Which of 10 point defects in crystals that contain silicon has a maximum gap near the Fermi level of 2.6 eV, within 0.1 eV? We calculate the maximum gap near the Fermi level one candidate at a time with PBE in the unnamed plane-wave code. From earlier calculations we already know the change in volume per atom of every candidate. The table collects these values.

| candidate | crystal structure | defect | change in volume (%) |
|---|---|---|---|
| In4SiGe3O14 | R-3m | Ga-doped, cell of 44 atoms | 0.808 |
| HfSiO4 | I4_1/amd | P-doped, cell of 36 atoms | 4.327 |
| SiGe | P1 | In-doped, cell of 48 atoms | 1.256 |
| Si3Ge | P3m1 | 5.56% As | -0.020 |
| SiGeO4 | Cmmm | Ga-doped, cell of 48 atoms | 1.794 |
| SiC | P6_3mc | P-doped, cell of 32 atoms | 3.819 |
| SiGe2Sn3C6 | Cm | B-doped, cell of 36 atoms | -2.393 |
| Si4SnC5 | R3m | Al-doped, cell of 40 atoms | 0.368 |
| LuScSi2O7 | C2 | Cl-doped, cell of 33 atoms | 5.203 |
| Si2SnC3 | Cm | P-doped, cell of 24 atoms | -0.683 |

For point defects in crystals that contain silicon, earlier results link a larger change in volume per atom mostly to a larger maximum gap near the Fermi level. We pick candidates with this in mind.

We start with P-doped Si2SnC3, which gives 0.8 eV. Since the value is too low, we choose Ga-doped SiGeO4, with a larger change in volume per atom of 1.794 %, and obtain 2.6 eV. The answer is Ga-doped SiGeO4: its value of 2.6 eV meets the target of 2.6 eV after two runs.